This section looks for the pressure that gives Mg3SbP (P3m1) a minimum direct gap of 1.39 eV, allowing a tolerance of 0.01 eV. The calculations were carried out with G0W0@LDA in ABINIT 10.8.3. The geometries come from an earlier relaxation with PBEsol. It should be said that runs could only be carried out at 0, 2, 4 and 6 GPa, and no intermediate settings were considered.

The first run, at 0 GPa, gives 1.11 eV. The first run used the setting at one end of the available range, and the value it gave was too low. This meant that only the settings on one side of it were left to try, so the next run used 4 GPa, which gave 1.31 eV. The last two runs, joined by a straight line, point to about 5.6 GPa. At 6 GPa, the closest setting to that, the value is 1.39 eV. Since this is within the tolerance, the search stopped at this point, having taken three runs.